To find the biaxial strain in its plane that brings the ionisation energy of ZrSn3S8 (single layer) to 6.63 eV (within 0.01 eV), I ran a series of LDA calculations with GPAW 26.7.0. The crystal structures were relaxed beforehand with r2SCAN, not with the method used for these values. The settings available are -2.4, -1.2, 0, +1.2 and +2.4 %. No other values can be run.

The run at 0 % is the starting point, and it yields 6.80 eV. Too high, but a single run doesn't show the trend. A second run at −2.4 % gives 6.63 eV. That is within the tolerance, so the search stops here.